Question: at which strain along [010] under uniaxial stress does the uniaxial stress of HCl (Cmc2_1) reach -0.097 GPa, within 0.020 GPa? The answer is obtained from r2SCAN+D3(BJ) calculations in VASP. Calculations are available only at -2.4, -1.2, +1.2 and +2.4 %.

At +2.4 %, the calculation yields 0.152 GPa. The result is too high. The next setting, +1.2 %, was taken on the side indicated by the fact that more stretching needs more tensile stress. It gave 0.073 GPa. A straight line through the last two runs reaches the target at about -1.4 %. The nearest available setting is -1.2 %, which gives -0.084 GPa. This meets the target within the tolerance. No further runs were made.